For Al2O3 (R-3c), the strain along [0001] under uniaxial stress yielding a minimum optical phonon frequency of 275.9 cm⁻¹ to within 0.8 cm⁻¹ is sought. PBE calculations with VASP are used for this purpose. The accessible settings were limited to 0, +0.8, +1.6 and +2.4 %, and no intermediate values were considered.

An initial run at 0 % yields 286.9 cm⁻¹.

The value from the first run at an extreme setting was found to be too high, which left settings on one side only. +1.6 % was taken next and gave 276.3 cm⁻¹. The target of 275.9 cm⁻¹ is thus met within the tolerance, and no further runs were required.